At which biaxial strain in the (001) plane does Mg2SO (P4/mmm) reach a minimum direct gap of 3.022 eV, to within 0.006 eV? This is settled by PBE calculations run in Quantum ESPRESSO. Available settings for the runs: -1, -0.5, 0, +0.5 and +1 %, and no others.

Run 1, at 0 %, comes out at 3.050 eV. That is too high, and one run does not show which way to move, so a second run goes at -1 %. It gives 3.112 eV. Drawing a straight line through the two latest results puts the target at about +0.45 %, so +0.5 % is used as the nearest available setting. Result: 3.018 eV. That is within tolerance, so the search stops here.